Calculations with HSE06@PBE in GPAW tell us at which biaxial strain in the (111) plane the minimum direct gap of Cs2PtI6 (Fm-3m) equals 1.275 eV within 0.004 eV. The crystal structures come from an earlier relaxation with r2SCAN. The available runs use -0.75, 0, +0.75 and +1.5 %, and nothing lies in between.

We start at 0 % and obtain 1.303 eV. We need a second point, because the value is too high and one run does not show the way. At -0.75 % we get 1.273 eV. The result falls within the tolerance, which completes the search.